### Nb6PbS16 (Amm2): locating a target density as a function of pressure

For Nb6PbS16 (Amm2), the pressure yielding a density of 4.36 g/cm³ to within 0.02 g/cm³ is sought. HSE06 calculations with the unnamed plane-wave code are used for this purpose. Runs could be performed at 0, 1, 2 and 4 GPa only.

The search is started at 1 GPa, where 4.14 g/cm³ is obtained.

Because pressure raises the density and the current value was too low, 2 GPa was chosen for the next run, giving 4.23 g/cm³.

Linear estimation based on the last two runs gives a setting of about 3.4 GPa. The run at 4 GPa, the closest available, results in 4.36 g/cm³.

This result is within the tolerance, so the search was concluded.